The question here is which of 14 crystals that contain tin has a minimum direct gap of 1.6 eV, within 0.1 eV. The minimum direct gap is calculated for one candidate at a time with PBEsol in VASP 6.6.1.

For each candidate, the formation energy is already known from earlier calculations and is given in the following table.

| candidate | formation energy (eV/atom) |
|---|---|
| Hf2GeSnO8 (C2/m) | −2.4781 |
| Si4SnC5 (Cm) | −0.0148 |
| GeSnO4 (P-6m2) | −1.4117 |
| CdSnTe2 (R3m) | −0.1437 |
| Cs4SnPbCl12 (P4/mmm) | −1.4990 |
| Tl2SnPbI6 (P4/mmm) | −0.5999 |
| K2GeSnO4 (C2) | −1.6468 |
| MgAl4SnN6 (Cm) | −1.1499 |
| Ba4ZrTiSn2O12 (I4/mmm) | −2.8151 |
| Zn3Cd3SnSe7 (R3m) | −0.5085 |
| Sn3N4 (P31c) | 0.1873 |
| Ti2SnO6 (C222) | −2.4702 |
| BaSnPCl (R3m) | −1.1477 |
| SiSnS4 (C2) | −0.4065 |

Within crystals that contain tin, earlier results show that the minimum direct gap is mostly smaller where the formation energy is higher. This tendency guides the selection. For Si4SnC5, the first candidate, the minimum direct gap comes out as 1.3 eV. Too low a result points to a lower formation energy, and SiSnS4, at −0.4065 eV/atom, is calculated next, yielding 1.6 eV. This crystal is therefore the one that was sought.